### A wanted volume per atom and where to find it among crystals of space group P3m1

We now ask which of 8 crystals of space group P3m1 has a volume per atom of 20.3 Å³, within 0.4 Å³, calculating the volume per atom for one candidate at a time with LDA in SIESTA.

As a guide, the following table gives the known mean atomic mass of each candidate.

| candidate | mean atomic mass (u) |
|---|---|
| HfSiC2 | 58 |
| NbMoTeSe3 | 92 |
| Mg2Zn4Se5S | 61 |
| TiSiC2 | 25 |
| Hg2SeS | 128 |
| Mg2HgAsP | 71 |
| Li2CuBr2Cl | 45 |
| ZrSiC2 | 36 |

For crystals of space group P3m1, earlier results suggest that the mean atomic mass and the volume per atom tend to rise together: a higher mean atomic mass mostly comes with a larger volume per atom. This helps us choose among the candidates. Our first choice is Hg2SeS, for which we obtain 26.6 Å³. This is too high, so a crystal with a lower mean atomic mass is chosen next: NbMoTeSe3, with a mean atomic mass of 92 u. It gives 21.4 Å³. As the last result is too high, we pick Mg2HgAsP, whose mean atomic mass of 71 u is lower, and find 20.2 Å³. The result lies close enough to the target of 20.3 Å³, and this crystal is therefore the one sought.